For MnNi6Pt (P4/mmm), we seek the pressure at which the mean nearest-neighbour distance comes to 2.503 Å within 0.004 Å, using MACE-MPA-0 calculations in MACE. Calculations are available only at 0, 5, 10 and 20 GPa, so the answer must be chosen from these settings.

The first run, at 0 GPa, gives 2.533 Å. It is known that pressure usually brings the atoms closer together. The present value is too high, so the search moves to 10 GPa and obtains 2.490 Å. A straight line through the last two runs reaches the target near 7.0 GPa. The nearest available setting, 5 GPa, gives 2.510 Å. No available setting meets the target. The results for 5 GPa and 10 GPa, which are neighbouring settings, bracket 2.503 Å, but neither lies within the tolerance. The closer is 5 GPa, with 2.510 Å, and a straight line between the two results reaches 2.503 Å at about 6.7 GPa.

For reference, the runs described above are listed below in the order of execution.

| pressure (GPa) | mean nearest-neighbour distance (Å) |
|---|---|
| 0 | 2.533 |
| 10 | 2.490 |
| 5 | 2.510 |